# Finding a crystal with a given longitudinal speed of sound among crystals of space group P-43m that contain selenium

Among 8 crystals of space group P-43m that contain selenium, we look for one whose longitudinal speed of sound equals 4.390 km/s to within 0.040 km/s. The longitudinal speed of sound is calculated with r2SCAN in VASP, one candidate after another.

The following table summarises the mean nearest-neighbour distance for all candidates, as obtained in earlier calculations.

```
candidate,mean nearest-neighbour distance (Å)
Cd4SeS3,2.57
Mg4Se3S,2.51
MnBe3Se4,2.30
Mn3BeSe4,2.38
Mg4Te3Se,2.68
Cu3AsSe4,2.39
Cd4Se3S,2.60
Mg4TeSe3,2.61
```

Earlier results for crystals of space group P-43m that contain selenium show that those with a larger mean nearest-neighbour distance mostly have a lower longitudinal speed of sound, and this guides our choice among the candidates.

We start with Cd4Se3S, whose longitudinal speed of sound comes out as 3.755 km/s.

To raise the result, a candidate with a smaller mean nearest-neighbour distance is selected: Cu3AsSe4 (2.39 Å), giving 4.228 km/s.

If we draw a straight line through the last two results, the target falls at a mean nearest-neighbour distance of roughly 2.32 Å. The closest remaining candidate is MnBe3Se4, at 2.30 Å, which yields 5.354 km/s.

The straight line through the two most recent results reaches the target at a mean nearest-neighbour distance of about 2.38 Å. Choosing the nearest remaining crystal, Mn3BeSe4 with 2.38 Å, we find 4.609 km/s.

So the search comes to an end without finding the crystal. If the guiding rule holds, its mean nearest-neighbour distance ought to lie between 2.38 Å and 2.39 Å, and the results gathered so far agree with that, but no candidate we have not yet tried has a mean nearest-neighbour distance in this range. The closest value we obtained was 4.228 km/s, for Cu3AsSe4.